**Setting the minimum direct gap of BaSrHf2O6 (P4/mmm) by varying the shear strain between [110] and [001]**

The minimum direct gap of BaSrHf2O6 (P4/mmm) depends on the shear strain between [110] and [001]. Runs with PBEsol in VASP 6.6.1 are used to find where it comes to 3.787 eV, within 0.010 eV. Runs can only be done at 0, +1.2, +2.4 and +3.6 %. Nothing in between is available.

A first run at 0 % gives a value of 3.850 eV.

With the first run at an extreme setting giving too high a value, there was only one way to go, and +2.4 % was run next, giving 3.709 eV.

A straight line through the two latest runs crosses the target at about +1.1 %. The run at +1.2 %, nearest to this, gives 3.783 eV.

That is close enough to the target of 3.787 eV, so the search stops here after three runs.